The biaxial strain in the (001) plane is varied until the strain normal to the plane of Si3Ge2Sn (Imm2) equals 0.8 % to within 0.1 %. Each run is a calculation with PBE in Quantum ESPRESSO. Runs can be carried out at -1, -0.5, +0.5 and +1 % only.

The first run, at +1 %, gives −0.8 %.
With the value too low, the relation that a crystal that is stretched in a plane usually gets thinner across it determines the side on which to continue. The run at +0.5 % returns −0.4 %.
Fitting a straight line to the two most recent runs gives an estimate of about −1.00 %. The nearest setting that can be used is −1 %, where the result is 0.8 %.
The result matches the target within the tolerance, and the workflow stops after three runs.